# Search among crystals of space group I-4 for a target minimum direct gap

The minimum direct gap of 8 crystals of space group I-4 is calculated one by one with SCAN0 in VASP until one comes to 4.3 eV within 0.1 eV. Before these calculations, all structures had been relaxed with r2SCAN. The mean atomic mass is already known for each candidate:

<table>
<tr><th>candidate</th><th>mean atomic mass (u)</th></tr>
<tr><td>Na2GaInS4</td><td>44.85</td></tr>
<tr><td>Cu2ZnSnSe4</td><td>78.38</td></tr>
<tr><td>GaInAg2S4</td><td>66.07</td></tr>
<tr><td>CdCu2SnSe4</td><td>84.26</td></tr>
<tr><td>GaInAu2S4</td><td>88.34</td></tr>
<tr><td>K2GaInS4</td><td>48.87</td></tr>
<tr><td>Li2GaInS4</td><td>40.83</td></tr>
<tr><td>Cu2HgSnSe4</td><td>95.28</td></tr>
</table>

The candidates are crystals of space group I-4. Earlier results for crystals of space group I-4 indicate that a higher mean atomic mass mostly comes with a smaller minimum direct gap, and this guides which candidate is tried.

The search begins with GaInAu2S4, whose minimum direct gap comes out at 1.4 eV. The result falls short of the target. Next is Na2GaInS4, whose mean atomic mass is lower at 44.85 u, and it gives 4.3 eV. The search stops here, since this crystal meets the target. Total: two runs.